Searching among crystals of space group P-3m1 for a given lattice thermal conductivity at 300 K

Which of the 11 crystals of space group P-3m1 has a lattice thermal conductivity at 300 K of 21.4 W/(m K), within 0.2 W/(m K)? We calculate the lattice thermal conductivity at 300 K of one candidate after another with PET-OMat-S in UPET.

The following list gives the known mean atomic mass for all candidates.

| candidate | mean atomic mass (u) |
|---|---|
| NaLi2LaBi2 | 98.96 |
| BaZn2P2 | 66.01 |
| CaMg2As2 | 47.71 |
| NaLi2LaSb2 | 69.88 |
| Rb2PtC2 | 78.01 |
| SrZn2As2 | 73.64 |
| CaBe2P2 | 24.01 |
| La2S3 | 74.80 |
| CaZn2P2 | 46.56 |
| CaMg2P2 | 30.13 |
| SrZn2P2 | 56.07 |

For crystals of space group P-3m1, earlier results indicate that the mean atomic mass and the lattice thermal conductivity at 300 K mostly move in opposite directions, with a higher mean atomic mass going with a lower lattice thermal conductivity at 300 K. We let this guide the search. We start with SrZn2As2 and obtain a lattice thermal conductivity at 300 K of 3.6 W/(m K). Since the result is below the target, we turn to a crystal with a lower mean atomic mass, namely CaBe2P2 (24.01 u). It gives 21.4 W/(m K). The search is thus finished after two runs, since this crystal is the one we set out to find.